## Finding a crystal with a chosen volume per atom among crystals that contain germanium

We have 11 crystals that contain germanium and want the one whose volume per atom is 19.24 Å³, give or take 0.50 Å³. Each candidate is calculated separately with LDA in VASP.

The mean atomic mass of each candidate, known in advance, is listed here.

\begin{tabular}{lrr}
\hline
candidate & structure & mean atomic mass (u) \\
\hline
BaPtGe & P2\_13 & 135 \\
SiGe & P4\_122 & 50 \\
SiGe3 & P-4m2 & 61 \\
Ti2GeC & P6\_3/mmc & 45 \\
GeSb4Te7 & P-3m1 & 121 \\
ScGe & Cmcm & 59 \\
RbGe & wurtzite & 79 \\
GeH & P-3m1 & 37 \\
GeS & Pnma & 52 \\
ZnGeP2 & I-42d & 50 \\
SiGe3 & R-3m & 61 \\
\hline
\end{tabular}

Earlier results for crystals that contain germanium show that those with a higher mean atomic mass mostly have a larger volume per atom. That is a useful guide when choosing the next candidate.

The first candidate is SiGe3 (P-4m2), and its volume per atom comes out at 21.49 Å³. Too high. A lower mean atomic mass should help, so ZnGeP2 is next, with a mean atomic mass of 50 u, and it gives 19.22 Å³. So this crystal is the one, found after two runs.